**Finding a wanted longitudinal speed of sound among crystals that contain palladium**

Which of 10 crystals that contain palladium has a longitudinal speed of sound of 4.719 km/s, within 0.070 km/s? Each candidate is calculated in turn. The calculations use PET-OMat-S in UPET. For all candidates, the mean atomic mass is known in advance. The values follow.

```
candidate,mean atomic mass (u)
Zr2FePd3 (R-3m),93
CrPd3Pt (Cm),113
Mn2Fe2Co10NiPd (I4/mmm),61
HfFePd6 (P4/mmm),109
PdRh3 (Cu3Au type),104
CoNiPdPt (Pmmm),105
PdPtSi (half-Heusler),110
Au3Pd (Cu3Au type),174
MnFe2Ni2Pd3 (Amm2),75
ZrPdTe4 (P-3m1),118
```

Among crystals that contain palladium, a higher mean atomic mass mostly goes with a lower longitudinal speed of sound. Earlier results show this. The choice of candidate follows from it. The search starts with Zr2FePd3. The result is 4.935 km/s. That is too high. The next candidate has a higher mean atomic mass. It is PdRh3, with a mean atomic mass of 104 u. It gives 5.460 km/s. With PdRh3, the result drifted away from the target. So the mean atomic mass is only a rough guide. The search goes on. Because the result is too high, we move to a higher mean atomic mass and choose ZrPdTe4 (118 u). Its result is 2.667 km/s. A straight line through the last two results puts the target at a mean atomic mass of about 108 u. Of the remaining candidates, HfFePd6 comes nearest, at 109 u. It gives 4.760 km/s. The match is found. The search ends here, after four runs.